**On the biaxial strain in the (110) plane required for a given mean nearest-neighbour distance of VMoC2 (P4/mmm)**

This problem asks for the biaxial strain in the (110) plane that brings the mean nearest-neighbour distance of VMoC2 (P4/mmm) to 2.1124 Å, within 0.0010 Å. Each run is a PET-OMAD-S calculation in UPET 0.3.1. Only the settings 0, +0.75, +1.5 and +2.25 % are available for the runs.

The initial calculation at 0 % yields 2.1166 Å.

The first run, at the extreme setting, gave a value that was too high, which leaves only one direction open. The run at +1.5 % comes next and yields 2.1044 Å.

A linear estimate from the last two results places the target at about +0.52 %. The closest setting available, +0.75 %, gives 2.1125 Å.

This result is acceptable within the tolerance, which ends the search.

The following table records each of the runs described above, in the order in which they were made.

```
strain (%)  mean nearest-neighbour distance (Å)
0                                        2.1166
1.5                                      2.1044
0.75                                     2.1125
```